Goal: find the biaxial strain in the (001) plane at which the mean nearest-neighbour distance of Zr3HfO8 (P-4m2) is 2.079 Å, give or take 0.002 Å. The calculations are done with PET-OMat-S in UPET. Only a fixed set of settings is available for runs, namely -2, -1, 0, +1 and +2 %.

Our first run is at -1 %, with a result of 2.064 Å.

Running 0 % next gives 2.074 Å. The choice of side comes from the fact that stretching a crystal usually moves its atoms apart, and the value before it was too low.

The last step went the right way but not far enough, so we go further, to +1 %. It gives 2.083 Å.

No setting hits the target here. 0 % and +1 % sit next to each other and their results bracket 2.079 Å, yet both miss the tolerance. The nearest one is +1 %, at 2.083 Å, and interpolating linearly between them puts the target at roughly +0.6 %.